**A target minimum direct gap among crystals of space group P3_121**

There are 8 candidates, all crystals of space group P3_121. The goal is a minimum direct gap of 3.4 eV, with a tolerance of 0.2 eV. Calculations use HSE06@PBE in GPAW 26.7.0, one crystal at a time. Before these calculations, each structure was relaxed with PBE.

Below, each candidate appears with its known mean atomic mass.

```
candidate  mean atomic mass (u)
HgTe                     164.09
GaAsO4                    34.77
GaBiO4                    57.12
GaPO4                     27.45
BeCl2                     26.64
GaSbO4                    42.58
AlBiO4                    49.99
AlSbO4                    35.46
```

For crystals of space group P3_121, mean atomic mass and minimum direct gap tend to move in opposite directions. Earlier results show a higher mean atomic mass mostly paired with a smaller minimum direct gap. This steers the choice.

The search starts with AlBiO4. The result is 2.8 eV. This undershoots. The search turns to AlSbO4, whose mean atomic mass is lower at 35.46 u. The result is 4.5 eV. Linear estimate for the mean atomic mass: about 44.86 u. Nearest remaining candidate: GaSbO4, at 42.58 u. Result: 3.9 eV. The search is complete, with three runs made in total. It did not find the wanted crystal. Its mean atomic mass should be between 42.58 u and 49.99 u, judging by the results and the search rule. The untried candidates all lie outside that range. GaSbO4's result of 3.9 eV was the closest.